Calculations with MACE-MPA-0 in MACE 0.3.16 were used to find the strain along [100] under uniaxial stress that brought the mean nearest-neighbour distance of Zr2Ag (I4/mmm) to 3.046 Å, within 0.001 Å. The runs were limited to -1, 0, +1 and +2 %. No other settings were possible.

A first calculation at 0 % gave 3.051 Å. Since the value was too high and one run gave no direction, the next run was placed at -1 %. Result: 3.056 Å. A linear estimate placed the target at about +1.0 %. The run was made at +1 % instead, as the nearest possible setting, and gave 3.046 Å. This result was close enough to the target of 3.046 Å, within the tolerance, and the search was finished.